## Matching a target transverse speed of sound within crystals that contain molybdenum

We screened 13 crystals that contain molybdenum for a transverse speed of sound of 3.607 km/s, within 0.080 km/s, by calculating one candidate at a time with MACE-MPA-0 in MACE.

The following table lists the candidates together with their mean nearest-neighbour distance, taken from earlier calculations.

```
candidate,mean nearest-neighbour distance (Å)
TaMoN2 (Imm2),2.2018
Zr2V3W4Mo (Cmm2),2.6484
TaRuWMo (F-43m),2.7431
HfWMo2N4 (P3m1),2.1994
NbCu6Mo (P4/mmm),2.5777
Sr2TiMoS6 (I4/m),2.5395
ReW6Mo (P-4m2),2.5907
AlPt2Mo (Pmm2),2.7165
Ti2FeMo (P2/m),2.5767
NbCrMo2N4 (P2/m),2.1287
MoTe3O12 (Im-3m),1.9096
NbW2Mo3 (C2/m),2.7443
Ti4CrMoN6 (C2/m),2.0785
```

Among crystals that contain molybdenum, a larger mean nearest-neighbour distance had mostly gone with a lower transverse speed of sound in earlier results, and this was used to select the next candidate. We began with NbW2Mo3, which gave 3.049 km/s. The result fell short of the target, so a candidate with a smaller mean nearest-neighbour distance was calculated next. For Sr2TiMoS6, with 2.5395 Å, the result was 2.624 km/s. Against the expected tendency, Sr2TiMoS6 gave a value further from the target. The mean nearest-neighbour distance was therefore not the only factor, and the search went on. To raise the result, we selected TaMoN2, whose mean nearest-neighbour distance of 2.2018 Å was smaller, and obtained 3.645 km/s. This crystal was therefore identified as the one sought, and the search ended after three runs.